This search looks for the strain along [0001] under uniaxial stress at which the maximum zone-centre phonon frequency without LO shift of CrSi2 (P6_422) comes to 468 cm⁻¹, to within 1 cm⁻¹. PBEsol calculations, run in the unnamed code. The available settings are -1.2, 0, +1.2 and +2.4 %, and no others can be run.

Run 1: 0 %, result 483 cm⁻¹. Too high, and the direction is not yet known. Second run at −1.2 %: 493 cm⁻¹. Wrong direction. Switching to +1.2 % gives 475 cm⁻¹. A straight line through the last two runs reaches the target near +2.1 %. Nearest available setting +2.4 % gives 468 cm⁻¹. That meets the target of 468 cm⁻¹ within tolerance. Search closed after four runs.